# Setting the strain normal to the plane of Al3In2P5 (R3m) by varying the biaxial strain in the (10-10) plane

Calculations with PBEsol in VASP are used to find the biaxial strain in the (10-10) plane at which Al3In2P5 (R3m) has a strain normal to the plane of 1.177 %, to within 0.100 %. Calculations are available for -1.5, -0.75, +0.75 and +1.5 % only.

The first calculation, at −0.75 %, results in 0.562 %. The result is too low, and a crystal that is stretched in a plane usually gets thinner across it. The next setting is therefore −1.5 %, for which 1.143 % is obtained. The target of 1.177 % is met at −1.5 %, with 1.143 %, after two runs.